At which strain along [111] under uniaxial stress does Si4Ge3C (P-43m) have a mean nearest-neighbour distance of 2.202 Å? A deviation of up to 0.001 Å is accepted. The search uses GFN1-xTB calculations run in tblite 0.8.0. Calculations can be performed at -1.5, -1, -0.5 and 0 % and at no other setting.

The first run is made at -1 %. It gives 2.194 Å. Status: the value is too low. Known relation: stretching a crystal usually moves its atoms apart. Next setting: -0.5 %. Result: 2.198 Å.

The last two results define a straight line. It meets the target near 0.00 %. The next run is at 0 %, the nearest available setting, and gives 2.202 Å. The tolerance is met. The search concludes with three runs in total.